For GaAs (zinc blende), the pressure is varied until the volume per atom comes to 22.433 Å³ within 0.030 Å³. Method: bond-order, program: LAMMPS. No settings other than 0, 0.5, 1, 1.5 and 2 GPa can be run.

A first run at 0 GPa gives 22.714 Å³. Because pressure lowers the volume per atom, and the value obtained so far is too high, the search was moved to 1 GPa. This run gave 22.421 Å³. This falls within the tolerance, so no further settings were tried. Interpolation between the runs puts the exact value of 22.433 Å³ at about 0.959 GPa.